From 11 crystals of three elements, a crystal with an effective hole mass of 0.47 mₑ, within 0.07 mₑ, was sought. Each candidate was calculated individually with PBEsol in Quantum ESPRESSO.

Previously calculated values of the band gap for the candidates are summarised below.

```json
[
  {"candidate": "InAsO3", "structure": "R3m", "band gap (eV)": 2.6},
  {"candidate": "Zn4Te3Se", "structure": "R3m", "band gap (eV)": 0.6},
  {"candidate": "ZrTiO4", "structure": "I4_1md", "band gap (eV)": 2.4},
  {"candidate": "Li8Te3S", "structure": "Pm-3m", "band gap (eV)": 2.2},
  {"candidate": "NaAgCl2", "structure": "P4/mmm", "band gap (eV)": 1.2},
  {"candidate": "SrMgSe2", "structure": "R-3m", "band gap (eV)": 2.2},
  {"candidate": "Ba2TeS", "structure": "P4/mmm", "band gap (eV)": 1.5},
  {"candidate": "RbLiI2", "structure": "P4/mmm", "band gap (eV)": 3.2},
  {"candidate": "BeHgS2", "structure": "P3m1", "band gap (eV)": 0.7},
  {"candidate": "Y5InN6", "structure": "C2/m", "band gap (eV)": 0.6},
  {"candidate": "LiNbS3", "structure": "C2/m", "band gap (eV)": 0.4}
]
```

Earlier results for crystals of three elements had shown a tendency for those with a larger band gap to have a larger effective hole mass as well, and the search made use of this. A first calculation for BeHgS2 yielded an effective hole mass of 0.34 mₑ. The next candidate, Ba2TeS, was chosen for its larger band gap of 1.5 eV, because the previous value was too low. It gave 0.37 mₑ. The result was too low, so a crystal with a larger band gap was chosen next: Li8Te3S, with a band gap of 2.2 eV. It gave 0.48 mₑ. This value agreed with the target of 0.47 mₑ within the tolerance, and the crystal was taken as the one sought.